The question is at which biaxial strain in the (001) plane the in-plane stress of ZrO2 (P2_1/c) reaches 7.3 GPa, within 0.8 GPa. This is answered by calculations with rigid-ion Morse in LAMMPS. Only a fixed set of settings can be used for the runs, namely -1.5, -0.75, +0.75 and +1.5 %.

The initial run was done at -0.75 % and yields -4.1 GPa. The value so far is too low. Since more stretching needs more tensile stress, the next run uses +1.5 %, which gives 7.8 GPa. The result is close enough to the target of 7.3 GPa, and two runs were needed in total.